I looked for the biaxial strain in the (0001) plane at which the density of Al2O3 (R3m) reaches 3.66 g/cm³, within 0.01 g/cm³, by calculating it with revTPSS in VASP. Only -0.75, 0, +0.75 and +1.5 % can be used as settings.

A first run at 0 % results in 3.69 g/cm³. The value so far is too high. Since stretching a crystal usually lowers its density, I moved to +1.5 %, which gave 3.61 g/cm³. A straight line through the last two runs reaches the target at about +0.56 %. The nearest available setting is +0.75 %, which gives 3.65 g/cm³. This is within the tolerance of the target, so I stopped the search here.